The question addressed is which of 11 films with (11-20) faces has an ionisation energy of 6.342 eV, within 0.070 eV. The ionisation energy is calculated one candidate at a time with LDA in SIESTA. Earlier calculations provide the band gap of every candidate, as shown below.

```
candidate,crystal structure,film,band gap (eV)
CdHgSeS(11-20),P3m1,6.4 Å,1.7
GeSnTeSe(11-20),R3m,4.2 Å,0.8
CaPbTeSe(11-20),–,"9 Å, Se at the surface",1.5
MgZnSeS(11-20),P3m1,4.0 Å,3.3
AlGaInAs3(11-20),P3m1,4.1 Å,1.7
NaBiF4(11-20),R-3m,6.0 Å,3.6
Mg4Se3S(11-20),R3m,6.2 Å,2.7
ScN(11-20),P6_3/mmc,5.5 Å,1.0
ScInCdO4(11-20),R3m,3.4 Å,2.1
InSb(11-20),wurtzite,6.9 Å,0.7
SrCdF4(11-20),R-3m,7.9 Å,4.1
```

Earlier results for films with (11-20) faces show that those with a larger band gap mostly have a higher ionisation energy. This trend is used to guide the choice of candidates. A first calculation was made for Mg4Se3S(11-20), giving 6.018 eV. The value is too low. The search moves to a larger band gap. For NaBiF4(11-20), with 3.6 eV, the result is 6.340 eV. The result matches the target, 6.342 eV, and this crystal is accepted. The search is completed after two runs.